### Exercise: finding a target ionisation energy among films that contain oxygen

Which of 10 films that contain oxygen has an ionisation energy of 6.3 eV, to within 0.1 eV? The ionisation energy is calculated for one candidate at a time, with LDA in SIESTA. Before these calculations, all structures were relaxed using r2SCAN.

The table below lists the band gap of every candidate, taken from earlier calculations.

| candidate | crystal structure | film | band gap (eV) |
|---|---|---|---|
| Ge2N2O(110) | Cmc2_1 | 19.7 Å | 2.14 |
| Na3BiO4(100) | I-42m | 7.9 Å | 0.68 |
| InGaZnO4(11-20) | R3m | 6.6 Å | 1.64 |
| SiO2(100) | rutile | 4.2 Å | 4.68 |
| MgZn2Cd3O6(10-10) | P31m | 10.1 Å | 0.96 |
| Ag2SO4(010) | Fddd | 11.3 Å | 1.22 |
| SnSiO4(110) | C222_1 | 15.4 Å | 2.55 |
| Al4GeO8(001) | C2/m | 15.1 Å | 2.00 |
| HfNbO4(100) | P-42_1m | 9.6 Å | 0.44 |
| ZrO2(101) | P4_2/nmc | 8.8 Å | 3.52 |

To guide the choice, we rely on earlier results for films that contain oxygen: where the band gap is larger, the ionisation energy is mostly higher as well. The search begins with ZrO2(101), for which the result is 6.9 eV. Too high. A smaller band gap should help, so SnSiO4(110) is next, with a band gap of 2.55 eV. It gives 8.5 eV. This result for SnSiO4(110) goes against the rule of thumb, moving away from the target. The band gap is evidently not the only factor, so the search goes on. Since the value is too high, we try HfNbO4(100), whose band gap is smaller at 0.44 eV. The result is 4.6 eV. The last two results, joined by a straight line, point to a band gap near 1.36 eV. We therefore try Ag2SO4(010) (1.22 eV), the nearest remaining candidate, and obtain 6.3 eV. As this falls within the tolerance, the search ends with this crystal, after four runs in total.